## Which of the crystals of space group R3m has the minimum direct gap we want

Which of 10 crystals of space group R3m has a minimum direct gap of 2.02 eV, to within 0.10 eV? To find out, the minimum direct gap is calculated for one candidate at a time with HSE06@PBE in GPAW. Before any of these values were calculated, the structures were relaxed using PBEsol. The candidates and their known values of mean atomic mass are these:

| candidate | mean atomic mass (u) |
|---|---|
| Ga2O3 | 37.49 |
| NaNbO3 | 32.78 |
| In2O3 | 55.53 |
| B2SbAs | 54.58 |
| SrZnTeSe | 89.89 |
| Al2O3 | 20.39 |
| Na2Li2TeO | 33.91 |
| ZnPbS2 | 84.17 |
| InAlN2 | 42.45 |
| Al2CS | 24.51 |

Looking at earlier results for crystals of space group R3m, a higher mean atomic mass generally comes with a smaller minimum direct gap. This trend, limited to crystals of space group R3m, shapes the search.

The search opens with ZnPbS2, and the result is 2.31 eV. The last result is too high. Going to a higher mean atomic mass means SrZnTeSe, with 89.89 u, and its result is 1.99 eV. With that result, the search has found its crystal, after two runs.